**Which biaxial strain in the (0001) plane gives the wanted mean nearest-neighbour distance for Te (P3_121)**

Target: a mean nearest-neighbour distance of 2.9189 Å for Te (P3_121), within 0.0008 Å. I vary the biaxial strain in the (0001) plane and calculate with PBE+D3(BJ), using Quantum ESPRESSO 7.5. I have no settings other than 0, +1.2, +2.4 and +3.6 % to work with.

The first run, at 0 %, gives 2.9238 Å. I started at one end of the available settings and the value was too high. Every remaining setting lies on one side. With +2.4 % the value is 2.9137 Å. Drawing a straight line through the last two results, I expect the target at about +1.2 %. At +1.2 %, the nearest setting, the result is 2.9193 Å. That is within the tolerance, so I stop here.